For BN (zinc blende), we vary the biaxial strain in the (111) plane and calculate the birefringence with PBE in VASP until it meets 0.03, within 0.01. Our setup supports runs at -1.5, 0, +1.5 and +3 % only.

At 0 %, the first calculation yields 0.00. The first result falls short of the target, but one point does not fix the direction. A run at +3 % gives -0.05.

A straight line through the last two runs reaches the target at about -1.8 %. The nearest available setting is -1.5 %, which gives 0.03. This value falls within the tolerance, and the search concludes.